# A search among crystals of space group P2/m for a wanted value of minimum direct gap

The question is which of 10 crystals of space group P2/m has a minimum direct gap of 3.56 eV, within 0.20 eV. The minimum direct gap was calculated for one candidate at a time, with r2SCAN in the unnamed plane-wave code.

Listed here is the volume per atom of each candidate, as obtained in earlier calculations.

```
candidate   volume per atom (Å³)
Si3SnO8                    8.788
LaLuF6                    15.774
Si3Ge                     20.734
NaScZn4P4                 17.733
Mg3ZnO4                    9.403
Sc5InN6                   11.590
ZrHf3O8                   12.639
Zr2HfTiO8                 12.163
BaSrCd4Sb4                31.805
NaScZn4N4                 11.355
```

Among crystals of space group P2/m, a larger volume per atom has generally gone together with a smaller minimum direct gap in earlier results. The selection here is guided accordingly.

1. Starting with BaSrCd4Sb4, the result is 0.31 eV.
2. The value is too low. Moving to a smaller volume per atom, the next candidate was Si3Ge, with 20.734 Å³, and it gave 0.82 eV.
3. Too low, so Zr2HfTiO8 was next, as its volume per atom of 12.163 Å³ is smaller. The result was 2.82 eV.
4. A linear estimate from the last two results points to a volume per atom near 8.992 Å³. The closest remaining candidate is Si3SnO8, at 8.788 Å³, which gives 3.95 eV.
5. A linear estimate from the last two points places the target near a volume per atom of 9.953 Å³. The closest remaining candidate is Mg3ZnO4, at 9.403 Å³, which yielded 3.68 eV.

This crystal is therefore the one that was sought.